The task is to find the pressure at which ZnSiN2 (P3m1) has a lattice parameter a of 3.003 Å, to within 0.002 Å. Each run uses LDA in CP2K. Runs can only be done at 0, 3, 6 and 9 GPa. Nothing in between is available.

Starting at 9 GPa, the calculation returns 2.973 Å. So far the result is too low. It is known that pressure usually shortens the lattice parameters. This points to 6 GPa as the next setting, and it gives 2.987 Å. From a linear estimate through the last two points, the target lies near 2.6 GPa. The closest available setting, 3 GPa, yields 3.003 Å. This lies within the tolerance, and the search ends.